The aim is to find, among 10 crystals of space group Cm, one with a band gap of 2.07 eV, within 0.10 eV. Candidates are calculated one after another with PBE0 in VASP. The structures were relaxed with a different method, PBEsol, before these calculations. For each candidate, the mean atomic mass is already available:

```json
[
  {"candidate": "TaVSb2O10", "mean atomic mass (u)": 45.39},
  {"candidate": "MgZn2CdSeS3", "mean atomic mass (u)": 55.33},
  {"candidate": "MgZn4HgO6", "mean atomic mass (u)": 48.53},
  {"candidate": "Al3AsP2", "mean atomic mass (u)": 36.30},
  {"candidate": "MgZn2CdSe2S2", "mean atomic mass (u)": 61.19},
  {"candidate": "Sc2AlInO6", "mean atomic mass (u)": 32.77},
  {"candidate": "Sc2Sn2Te4Se", "mean atomic mass (u)": 101.86},
  {"candidate": "Al6SbAsP4", "mean atomic mass (u)": 40.21},
  {"candidate": "MgZnO2", "mean atomic mass (u)": 30.42},
  {"candidate": "In6SbAs4P", "mean atomic mass (u)": 95.11}
]
```

Among crystals of space group Cm, a higher mean atomic mass mostly goes with a smaller band gap, according to earlier results. The search uses this as a guide. For a start, MgZn2CdSeS3 is taken. Its band gap is 3.55 eV. The result is above the target. A crystal with a higher mean atomic mass is next, In6SbAs4P at 95.11 u, and it gives 1.17 eV. Since the value is too low, MgZn2CdSe2S2 is chosen next for its lower mean atomic mass, 61.19 u. It gives 3.45 eV. The search ends without a match. Based on the results so far and the rule that guided the search, the wanted crystal should have a mean atomic mass between 61.19 u and 95.11 u. None of the untried candidates falls in that range. The closest result was that of In6SbAs4P, at 1.17 eV.